This search targets a mean nearest-neighbour distance of 2.2905 Å (within 0.0007 Å) for Ni3PtSi4 (Pm), varying the shear strain between [100] and [010]. All runs use PET-MAD-S 1.6 in UPET. Runs can be performed at 0, +2.25, +4.5 and +6.75 %, but not at any intermediate setting.

Our first run is at +2.25 % and gives 2.2957 Å. That is above the target. A second run, at +4.5 %, gives 2.2907 Å and shows the direction. The result falls within the tolerance, and no further runs are needed.